**Finding a specified minimum optical phonon frequency among crystals of space group Cm**

Among 11 crystals of space group Cm, we seek one whose minimum optical phonon frequency equals 54.8 cm⁻¹ within 4.0 cm⁻¹. The minimum optical phonon frequency is computed with PET-MAD-S 1.6 in UPET, for a single candidate per run. For each candidate, the volume per atom is known from previous calculations, as listed here.

```
candidate    volume per atom (Å³)
Hg4TeSe3                    31.21
Al2InBi2As                  30.60
TaW2SiGe5                   15.09
Si11Ge                      20.36
HfTa2NbC4                   11.42
Zn5Te4Se                    27.28
W2MoSi5Ge                   13.59
Ta2Nb2AsP3                  16.25
Sc5InN6                     13.54
GaGeSn2                     22.96
Ga2In3As2P3                 24.39
```

For crystals of space group Cm, earlier results indicate that the minimum optical phonon frequency is mostly lower when the volume per atom is larger. The next candidate is chosen with this in mind.

For TaW2SiGe5, the first candidate, the minimum optical phonon frequency is 135.4 cm⁻¹.

We are above the target and go to a larger volume per atom: the calculation for Zn5Te4Se, with a volume per atom of 27.28 Å³, yields 53.4 cm⁻¹.

This value matches the target of 54.8 cm⁻¹, so the crystal is the one sought, and we stop here.